We want the volume per atom of HfTi7Si8 (Cm) to be 14.52 Å³, give or take 0.01 Å³. The setting we change is the strain along [010] under uniaxial stress. Each run is an LDA calculation in VASP 6.6.1. Pick from -2.4, -1.6, -0.8 and 0 %. Those are the only settings we can run.

First run: at −0.8 %, we get 14.47 Å³. The last value was too low. Since stretching a crystal usually gives it more volume, the right move is toward 0 %. The result there is 14.52 Å³. The search ends here, after two runs, since this result meets the target within the tolerance.